The question was which of 11 crystals with the Heusler structure has a minimum optical phonon frequency of 55 cm⁻¹, within 4 cm⁻¹. We calculated the minimum optical phonon frequency for one candidate at a time with MACE-MPA-0 in MACE 0.3.16. The table below gives the known mean atomic mass of each candidate.

| candidate | mean atomic mass (u) |
|---|---|
| AlCo2Mo | 60.2 |
| TiHgPt2 | 159.7 |
| LiCrRu2 | 65.3 |
| NaLi2Pb | 61.0 |
| TiTaCu2 | 89.0 |
| Ba2NdIn | 133.4 |
| Sc2AgAu | 98.7 |
| Ba2AgSb | 126.1 |
| TiAlNi2 | 48.1 |
| LiIn2Pd | 85.8 |
| Ni2RuSi | 61.6 |

For crystals with the Heusler structure, earlier results indicated that the minimum optical phonon frequency is mostly lower where the mean atomic mass is higher. The choice was guided by this.

We started with LiCrRu2, which gave 118 cm⁻¹.

This was too high, so a crystal with a higher mean atomic mass came next: Ba2AgSb, whose mean atomic mass is 126.1 u. It gave 58 cm⁻¹.

This crystal met 55 cm⁻¹, which ended the search after two runs.